We now ask which of 13 crystals that contain sulfur has a shear modulus of 34.75 GPa, within 1.00 GPa. The shear modulus is calculated with PBEsol in GPAW, one candidate at a time.

The table below summarizes the volume per atom of each candidate, taken from earlier calculations.

| candidate | structure | volume per atom (Å³) |
|---|---|---|
| AlGa2InS6 | R3 | 18.8 |
| ZnBeS2 | P3m1 | 16.7 |
| CuInS2 | P-4m2 | 20.8 |
| MgHgS2 | P3m1 | 24.1 |
| BaLi2S2 | P-3m1 | 22.3 |
| MnS | rock salt | 15.2 |
| NaYS2 | R-3m | 22.1 |
| MgHg2S3 | I-4m2 | 24.5 |
| MgPb2SeS2 | I4/mmm | 24.0 |
| GaInS3 | Cc | 23.8 |
| NaCrS2 | P-3m1 | 17.5 |
| CaHfSO2 | P4/mmm | 16.8 |
| NaLi2Y3S6 | C2/m | 20.5 |

The choice is guided by what earlier results show for crystals that contain sulfur. Within this group, a larger volume per atom mostly comes with a lower shear modulus.

We start the search with NaYS2 and obtain 32.08 GPa.

The result is below the target. We therefore choose a candidate with a smaller volume per atom, namely NaLi2Y3S6 at 20.5 Å³, and obtain 32.57 GPa.

We are below the target, and a crystal with a smaller volume per atom comes next: AlGa2InS6, at 18.8 Å³. Its result is 34.67 GPa.

Since this falls within the tolerance, this crystal is the answer, found after three runs.